Search over 13 crystals that contain fluorine. Target volume per atom: 8.826 Å³ within 1.000 Å³. Each candidate is a separate PET-MAD-S 1.6 calculation in UPET 0.3.1.

Each candidate's mean atomic mass is known in advance:

```
candidate           structure  mean atomic mass (u)
RbKAs2F12                 P-1                 31.40
GeF2               P2_12_12_1                 36.88
Cs2GaTlI3F3               R3m                 97.76
Ag2BrF                 P4/mmm                 78.66
Li4NF                    R-3m                 10.13
VTlF8                    Amm2                 40.73
LiCuF2               P6_3/mmc                 27.12
Ca2PF                    R-3m                 32.53
Mg2MoN2F                P-6m2                 31.93
Cs2BrF                   R-3m                 91.18
Cs2LiGaF6               P-3m1                 45.65
Ca2PF                   P-3m1                 32.53
BaCuF3       cubic perovskite                 51.57
```

Guide for this search: among crystals that contain fluorine, those with a higher mean atomic mass mostly have a larger volume per atom. This comes from earlier results.

Starting candidate: Mg2MoN2F, with 11.184 Å³. The result is above the target. LiCuF2 has a lower mean atomic mass (27.12 u) and is tried next. It gives 9.431 Å³. This crystal fits. The search is complete after two runs.